The question was at which biaxial strain in the (100) plane the band gap of CuBSe2 (I-42d) would come to 1.69 eV, with a tolerance of 0.01 eV. Calculations with r2SCAN in VASP were used to answer it. The available settings were -0.5, 0, +0.5 and +1 %, and no runs were made at other values.

We started at 0 %, which gave 1.72 eV. This came out too high, but one run alone did not show the direction, so a second run followed at +0.5 %, giving 1.75 eV. The last two runs, joined by a straight line, pointed to about -0.50 %. The next run was therefore made at -0.5 %, the nearest available setting, and gave 1.69 eV. That result was close enough to 1.69 eV, so the search stopped after three runs.

For reference, the runs described above are given below in the order in which they were performed.

```
strain (%)  band gap (eV)
0                    1.72
0.5                  1.75
-0.5                 1.69
```